# Which of the crystals that contain magnesium has the target effective electron mass?

Among 9 crystals that contain magnesium, we want one whose effective electron mass comes to 0.23 mₑ, within 0.01 mₑ. Calculations run one candidate at a time with rSCAN in VASP. The geometries come from an earlier relaxation with PBE.

We already have the minimum direct gap for all candidates from earlier calculations. Here they are:

| candidate | minimum direct gap (eV) |
|---|---|
| Mg2Zn3CdO6 (P3m1) | 1.72 |
| MgAl4CdO8 (F-43m) | 4.10 |
| Mg3ZnO4 (Imm2) | 3.27 |
| Mg2ZrTiO6 (P4/mmm) | 1.74 |
| MgIn4CdO8 (F-43m) | 1.89 |
| MgCdSeS (P3m1) | 1.75 |
| MgCd4O5 (R3m) | 0.32 |
| MgGa4CdO8 (F-43m) | 2.68 |
| Mg2GeSnO6 (R3) | 3.71 |

Past results for crystals that contain magnesium point the way: a larger minimum direct gap has mostly come with a larger effective electron mass, and the choice follows from that. To start, we calculate MgCdSeS and get 0.20 mₑ. Too low a value calls for a larger minimum direct gap. The candidate MgIn4CdO8, with 1.89 eV, is calculated next and gives 0.22 mₑ. So this is the one, and no further candidates need checking.